I wanted to find the biaxial strain in the (001) plane at which the mean nearest-neighbour distance of NiW (P4/mmm) reaches 2.620 Å, within 0.004 Å, using PBEsol calculations in VASP 6.6.1. Only the settings -3.6, -2.4, -1.2 and 0 % are open to me for calculations.

Starting point: -2.4 %, result 2.588 Å. The value so far is too low. Since stretching a crystal usually moves its atoms apart, I moved to -1.2 %, which gave 2.620 Å. With 2.620 Å at -1.2 %, the target of 2.620 Å is met after two runs.